Search for a target Fermi velocity among crystals of space group P4/mmm that contain platinum

The aim is to find, among 8 crystals of space group P4/mmm that contain platinum, one with a Fermi velocity of 5.41 ×10⁵ m/s to within 0.10 ×10⁵ m/s. Candidates are calculated one after another using PBE in SIESTA 5.4.2. Structural relaxation preceded the calculations and was carried out with PBEsol.

The table below gives the mean atomic mass of each candidate, which is available in advance.

\begin{tabular}{lr}
\hline
candidate & mean atomic mass (u) \\
\hline
NiPt & 127 \\
PdPt & 151 \\
CoPt & 127 \\
FePt & 125 \\
Ga2NiPt & 98 \\
FePt2Mo & 135 \\
ZnCd2Pt & 121 \\
FeNiPt2 & 126 \\
\hline
\end{tabular}

Guided by earlier results for crystals of space group P4/mmm that contain platinum, in which a higher mean atomic mass mostly came with a lower Fermi velocity, the search picks its candidates accordingly.

1. Calculation begins with CoPt, which gives 3.93 ×10⁵ m/s.
2. Since the result falls short of the target, the next candidate is ZnCd2Pt, with a lower mean atomic mass of 121 u. Its result is 9.20 ×10⁵ m/s.
3. According to a linear estimate from the last two results, the target corresponds to a mean atomic mass of about 125 u. The nearest remaining candidate is FePt, at 125 u, which yields 5.36 ×10⁵ m/s.

Since its value falls within the tolerance, this crystal is the one sought.